# Search for the biaxial strain in the (111) plane that gives C (diamond) the wanted volume per atom

Calculations with AIREBO (LAMMPS) were used to establish which biaxial strain in the (111) plane brings the volume per atom of C (diamond) to 5.564 Å³, with a tolerance of 0.010 Å³. At -1, -0.5, 0, +0.5 and +1 %, and at no other setting, runs could be performed.

The search begins at 0 %, where the result is 5.624 Å³. It is known that stretching a crystal usually gives it more volume. With the current value too high, −0.5 % is chosen next and yields 5.566 Å³. That is close enough to 5.564 Å³, and the search concludes after two runs.